# HfSe2 (CdI2 type): finding the share of Se replaced by Te that gives a chosen mean nearest-neighbour distance

For HfSe2 (CdI2 type), the aim is a mean nearest-neighbour distance of 2.70 Å within 0.01 Å. The share of Se replaced by Te is varied, and each setting is calculated with r2SCAN+D3(BJ) in the unnamed plane-wave code. Only the settings 0, 25, 50, 75 and 100 % were available for the runs.

The initial setting is 0 %, and it gives 2.67 Å.

With the first run at the extreme setting and its value too low, there is no room to move outward. The search proceeds with 25 % and obtains 2.70 Å. The run at 25 % gives 2.70 Å, which meets the target of 2.70 Å. In total, two runs were needed.